### Mean nearest-neighbour distance of InAg2 (Pmm2) as a function of biaxial strain in the (100) plane

The target is a mean nearest-neighbour distance of 2.9745 Å for InAg2 (Pmm2), with a tolerance of 0.0020 Å. The setting varied is biaxial strain in the (100) plane, and each point is calculated with PBE in VASP. Calculations are available only at -1.2, 0, +1.2 and +2.4 %.

The search begins at 0 %, with a result of 2.9529 Å. Because stretching a crystal usually moves its atoms apart, a value that is too low points to +1.2 % as the next setting. That run gives 2.9672 Å.

The last step did not go far enough. Continuing in the same direction to +2.4 % yields 2.9786 Å. No setting meets the target. Adjacent settings +1.2 % and +2.4 % give results on either side of 2.9745 Å, neither within the tolerance. With 2.9786 Å, +2.4 % is the closer of the two. A linear estimate between them places the target at about +2.0 %.